Finding the biaxial strain in the (0001) plane that gives Mo2Te3Se (P-6m2) a target minimum direct gap

Which biaxial strain in the (0001) plane gives Mo2Te3Se (P-6m2) a minimum direct gap of 1.61 eV, to within 0.01 eV? Runs with PBE0@PBE in GPAW 26.7.0 settle the question. Before these calculations, another method, rev-vdW-DF2, relaxed the structures. You can run the calculation only at -1, -0.5, 0, +0.5 and +1 %.

Run one uses +1 % and returns 1.57 eV.

Since the first run sits at an end of the available range and falls short of the target, the search continues on the one side that is left. The next run uses +0.5 % and gives 1.61 eV. With this result the search is complete.